### Which strain along [0001] under uniaxial stress gives BaTiO3 (R3m) the wanted band gap

Search over the strain along [0001] under uniaxial stress for BaTiO3 (R3m), target band gap 4.17 eV, tolerance 0.01 eV. Method G0W0@PBE, program ABINIT. Structures: relaxed with PBE before these calculations. Settings that can be run are limited to -1.5, -1, -0.5 and 0 %.

At −1.5 % the first run gives 4.13 eV.

The starting setting was the end of the available range, and its value was too low. The search can move in one direction only. Next: −0.5 %, giving 4.24 eV.

A straight line through the last two runs reaches the target at about −1.14 %. Nearest available setting −1 %: 4.19 eV.

Between −1.5 % and −1 % there is no further setting, and the target 4.17 eV lies between their results without either being within tolerance. Nearest result: 4.19 eV, from −1 %. Estimated crossing by straight line: about −1.17 %.